The question was at which biaxial strain in the (0001) plane the density of Hf5CN4 (R-3m) reached 13.66 g/cm³, within 0.02 g/cm³. We answered it with PET-OMAD-S calculations in UPET. The available settings were 0, +1, +2 and +3 %. No others could be used.

We started at 0 %. The result was 13.81 g/cm³. We had a value that was too high. The physics was clear: stretching a crystal usually lowers its density. So +2 % came next. Its result was 13.50 g/cm³. We drew a straight line through the last two results. It hit the target near +1.0 %. We ran the closest setting, +1 %, and got 13.65 g/cm³. This lay within the tolerance of the target, so we stopped.